Searching among point defects in crystals that contain indium for a chosen change in volume per atom

The question here is which of 10 point defects in crystals that contain indium has a change in volume per atom of -1.972 %, to within 0.200 %. I calculated the change in volume per atom of the candidates one after another with PET-MAD-S 1.6+D3(BJ), using UPET.

The distance to the site's neighbours of every candidate is known from earlier calculations and is given in the following table.

| candidate | crystal structure | defect | mean distance to neighbours (Å) |
|---|---|---|---|
| InP | zinc blende | Sn-doped, cell of 32 atoms | 2.7040 |
| AlGaIn2Sb4 | Cm | Hg-doped, cell of 32 atoms | 2.7744 |
| GaInSe2 | Pm | Mg-doped, cell of 32 atoms | 2.6037 |
| GaInTeSe | R3m | 14.3% Br | 2.8074 |
| AlGa2InAs4 | R3m | N-doped, cell of 32 atoms | 2.1056 |
| GaInP2 | R3m | Si-doped, cell of 28 atoms | 2.4308 |
| Ga2In2AsPN2 | Pm | O-doped, cell of 24 atoms | 1.9609 |
| Ga7InAs8 | Cm | Si-doped, cell of 32 atoms | 2.4037 |
| Y3Al2GaIn2N8 | Cm | Ti-doped, cell of 32 atoms | 2.1635 |
| AlIn3P4 | P-43m | Ge-doped, cell of 32 atoms | 2.3674 |

Earlier results for point defects in crystals that contain indium show that those with a larger distance to the site's neighbours mostly have a larger change in volume per atom. I used this trend to guide the choice of candidates.

1. The first candidate was Hg-doped AlGaIn2Sb4, for which I obtained a change in volume per atom of 0.840 %.
2. With the result too high, I selected Ge-doped AlIn3P4, which has a smaller distance to the site's neighbours of 2.3674 Å. It yielded 0.071 %.
3. That is too high. Moving to a smaller distance to the site's neighbours, I calculated N-doped AlGa2InAs4, whose distance to the site's neighbours is 2.1056 Å, and found -3.620 %.
4. A straight line through the last two results puts the target at a distance to the site's neighbours of about 2.2225 Å. Of the remaining candidates, Ti-doped Y3Al2GaIn2N8 comes closest, at 2.1635 Å, and it gave -2.868 %.

After four runs, the search ends without a match. The results so far, together with the rule that guided the search, place the wanted crystal at a distance to the site's neighbours between 2.1635 Å and 2.3674 Å, yet none of the untried candidates falls in that interval. The closest value I obtained was -2.868 %, for Ti-doped Y3Al2GaIn2N8.